### Finding a suitable elastic constant C12 among crystals of space group P31m

We have 10 crystals of space group P31m and want one with an elastic constant C12 of 56 GPa, within 3 GPa. The elastic constant C12 is calculated for one candidate at a time, with MACE-MPA-0 using MACE 0.3.16. We begin with what is already known. Earlier calculations provide the volume per atom for every candidate, and these values are collected here.

```
candidate      volume per atom (Å³)
Al3Ga2InN6                   11.816
NiBi2                        24.819
Mg3Zn2CdSe6                  26.502
Sc2AlGa3P5N                  20.633
YSc3Ga3In2As9                21.366
Zn6Te5Se                     28.753
Na2TeO                       23.406
GeSn6C5                      18.102
Zn6Te5O                      25.669
Cd2BiTe6N                    29.532
```

The choice is guided by earlier results for crystals of space group P31m. In these, a larger volume per atom mostly comes with a lower elastic constant C12. Our first choice is Al3Ga2InN6, and its elastic constant C12 turns out to be 114 GPa. This is above the target. A larger volume per atom should help. YSc3Ga3In2As9 has a volume per atom of 21.366 Å³, and its result is 51 GPa. A straight line through the last two results puts the target at a volume per atom of about 20.608 Å³. Of the remaining candidates, Sc2AlGa3P5N comes nearest, with 20.633 Å³, and gives 56 GPa. This crystal therefore meets the target, and the search stops after three runs.